The target is a maximum gap near the Fermi level of 1.2 eV, with a tolerance of 0.1 eV. We compute candidates from 13 point defects in crystals that contain silicon one after the other, using r2SCAN+D3(BJ)-ATM in the unnamed plane-wave code. Earlier calculations give the distance to the site's neighbours for every candidate, as the following table shows.

\begin{tabular}{lrrr}
\hline
candidate & crystal structure & defect & mean distance to neighbours (Å) \\
\hline
CdSiAs2 & I-42d & Au-doped, cell of 40 atoms & 2.5438 \\
CuAgHgSiSe4 & I-4 & Cd-doped, cell of 32 atoms & 2.6820 \\
Bi2SiO5 & Cmc2\_1 & Sb-doped, cell of 32 atoms & 1.9586 \\
Ag2HgSiTe2Se2 & C2 & Cu-doped, cell of 32 atoms & 2.5466 \\
ZrSiO4 & I4\_1/amd & Bi-doped, cell of 48 atoms & 2.0280 \\
SrCu2SiS4 & I-42m & Ge-doped, cell of 32 atoms & 2.2058 \\
Ca3SiO & Imma & Bi-doped, cell of 40 atoms & 3.3993 \\
Si2N2O & Cmc2\_1 & H-doped, cell of 60 atoms & 1.7110 \\
In2Si2O7 & C2/m & 12.5\% Nb & 1.8543 \\
ZnAg2SiO4 & Pc & Cu-doped, cell of 32 atoms & 1.9654 \\
Si7SnC8 & F-43m & 3.12\% As & 2.2456 \\
ZnCu2SiSe4 & Pmn2\_1 & Ga-doped, cell of 32 atoms & 2.5662 \\
SiN2 & Pa-3 & W-doped, cell of 48 atoms & 2.0358 \\
\hline
\end{tabular}

Among point defects in crystals that contain silicon, a larger distance to the site's neighbours has mostly gone together with a smaller maximum gap near the Fermi level in earlier results, and the search makes use of this.

We begin with Bi-doped ZrSiO4 and find 2.6 eV.

To lower the result, we pick Cd-doped CuAgHgSiSe4, whose distance to the site's neighbours is larger at 2.6820 Å. The calculation gives 0.3 eV.

A linear estimate from the last two results places the target near a distance to the site's neighbours of 2.4261 Å. We take Au-doped CdSiAs2, the closest remaining candidate at 2.5438 Å, and obtain 0.8 eV.

Too low. Next comes Si7SnC8 with 3.12% As, with a smaller distance to the site's neighbours of 2.2456 Å. We obtain 1.4 eV.

We end the search after four runs with no crystal found. Applied to the values obtained, the rule that guides the search requires a distance to the site's neighbours between 2.2456 Å and 2.5438 Å. All untried candidates lie outside this window. The closest value is Si7SnC8 with 3.12% As's, 1.4 eV.